Matching a wanted formation energy within a set of crystals that contain copper

The task is to find a crystal with a formation energy of -0.834 eV/atom, within 0.050 eV/atom. There are 10 crystals that contain copper to choose from. We calculate them one by one with r2SCAN in VASP 6.6.1. The mean nearest-neighbour distance of every candidate is known from earlier calculations. Here they are.

```
candidate  structure  mean nearest-neighbour distance (Å)
GaCu2         I4/mmm                                 2.54
CuInS2         P-4m2                                 2.36
CuAgSb2O4     Pmn2_1                                 2.03
CuPd       CsCl type                                 2.58
AlCuAg2         Pmm2                                 2.71
CrCu2O4         Imma                                 1.92
Al2Cu5Rh        R-3m                                 2.46
VZnCu2S4         I-4                                 2.27
Y3GaCu4O8       C2/m                                 1.91
Cu6AuSn       P4/mmm                                 2.66
```

Earlier results hold a useful hint for crystals that contain copper. Those with a larger mean nearest-neighbour distance tend to have a higher formation energy. So the mean nearest-neighbour distance guides the search.

1. The first candidate is CrCu2O4. Its formation energy comes out as -1.309 eV/atom.
2. The result is too low. A crystal with a larger mean nearest-neighbour distance should help. We choose VZnCu2S4, at 2.27 Å, and get -0.744 eV/atom.
3. The result is too high. A crystal with a smaller mean nearest-neighbour distance should help. We choose CuAgSb2O4, at 2.03 Å, and get -0.868 eV/atom.

The result is close enough to -0.834 eV/atom, and the search stops here.